## Choice of the share of N replaced by C for a prescribed density of states near the Fermi level of Ca2N (R-3m)

We determine the share of N replaced by C at which the density of states near the Fermi level of Ca2N (R-3m) reaches 0.37 states/eV per atom within 0.01 states/eV per atom, using r2SCAN calculations in VASP. Calculations are available only at the following settings: 0, 8.33, 14.29 and 25 %.

Starting at 14.29 %, the calculation returns 0.33 states/eV per atom. This is below the target. A second run at 0 % establishes the direction and gives 0.27 states/eV per atom. From a straight line through the last two runs, the target lies at about 23.8 %. The run at 25 %, the closest available setting, gives 0.37 states/eV per atom. As this is within tolerance of the target value, no further runs are needed.